# Matching a wanted effective electron mass among crystals that contain sulfur

Among 13 crystals that contain sulfur, one is sought whose effective electron mass is 0.261 mₑ, within 0.010 mₑ. Each candidate is calculated in turn, using GLLB-SC in GPAW 26.7.0. These calculations start from structures relaxed with r2SCAN. For each candidate, the band gap is already known from earlier calculations. The following table gives these values.

```
candidate,structure,band gap (eV)
BaS,rock salt,4.55
AgGaS2,I-42d,2.30
Mg3Hg3SeS5,P3m1,0.90
Cd5SeS4,Cm,2.00
Cd3HgSe2S2,Cm,1.12
MgS,rock salt,5.39
ZnHgS2,R3m,1.23
Mg3Se2S,Cmc2_1,5.37
Mg5CdSe4S2,Cm,4.55
ZnCd3SeS3,Pm,2.30
Zn4Te2SeS,P-42m,1.76
ZnS,P3m1,3.67
Zr2Hf2SeS7,Cm,1.37
```

Among crystals that contain sulfur, the band gap and the effective electron mass mostly rise together. So a larger band gap points to a larger effective electron mass. This guides the next choice. First, ZnCd3SeS3 is calculated. The result is 0.154 mₑ. The result is too low. The next candidate is ZnS, with a larger band gap of 3.67 eV. It gives 0.203 mₑ. A linear estimate from the last two results places the target near a band gap of 5.29 eV. The closest remaining candidate is Mg3Se2S (5.37 eV). It gives 0.258 mₑ. With 0.258 mₑ, Mg3Se2S meets the target of 0.261 mₑ. In total, three runs were needed.